**Target minimum direct gap: candidates among crystals of space group Cc that contain oxygen**

The task is to find a minimum direct gap of 1.29 eV, within 0.10 eV, among 10 crystals of space group Cc that contain oxygen. Candidates are calculated one at a time using PBEsol in VASP 6.6.1. Known values of the mean nearest-neighbour distance, from earlier calculations, are as follows:

```
candidate  mean nearest-neighbour distance (Å)
SnO2                                     1.947
Mg2HfSiO6                                1.832
SiO2                                     1.616
RbCdH2I3O                                2.099
Mg2SiSnO6                                1.835
MgZn3O4                                  1.968
LiNbSO2                                  2.000
Sr2SeSO2                                 2.016
GeO2                                     1.746
BaBrClO6                                 1.715
```

Candidates are chosen using a trend seen in earlier results for crystals of space group Cc that contain oxygen. Those with a larger mean nearest-neighbour distance mostly show a smaller minimum direct gap.

1. Starting with SnO2, we obtain 2.20 eV.
2. To bring the value down, the next candidate has a larger mean nearest-neighbour distance. This is Sr2SeSO2 at 2.016 Å, giving 1.12 eV.
3. A linear estimate from the last two results gives a mean nearest-neighbour distance of about 2.005 Å. The closest remaining candidate is LiNbSO2, at 2.000 Å, which yields 0.92 eV.
4. LiNbSO2 did not follow the expected trend: its result lies further from the target. Other factors besides the mean nearest-neighbour distance matter, and the search continues. To raise the value, the next candidate has a smaller mean nearest-neighbour distance. This is MgZn3O4 at 1.968 Å, giving 1.26 eV.

This is within the tolerance, so this crystal is the one sought.